Calculations with MACE at the MACE-MPA-0 level were used to find the pressure for which the lattice parameter a of SrCuPbO3 (Imm2) lies within 0.0080 Å of 3.3988 Å. Only a fixed set of settings could be run, namely 0, 2.5, 5 and 10 GPa.

My first calculation was made at 0 GPa and gave 3.5683 Å.

The last result was too high, and because pressure usually shortens the lattice parameters, the following run used 5 GPa. It returned 3.4749 Å.

The last two runs, joined by a straight line, point to about 9.1 GPa. I therefore calculated at 10 GPa and obtained 3.4004 Å.

The result meets the target of 3.3988 Å within the tolerance, which ended the search after three runs.